Which biaxial strain in the (110) plane brings the band gap of CaO (rock salt) to a set value?

The task is to find the biaxial strain in the (110) plane at which CaO (rock salt) has a band gap of 5.26 eV, within 0.01 eV. Calculations with HSE06 in VASP 6.6.1 provide the answer. You can run the calculation only at -3.6, -2.4, -1.2 and 0 %.

A first calculation at 0 % gives 5.32 eV.

The first value is too high, and the setting behind it already lies at the edge of the range. The remaining candidates all lie on one side, and -1.2 % comes next. It yields 5.26 eV.

The value is within the tolerance, and the search ends after two runs.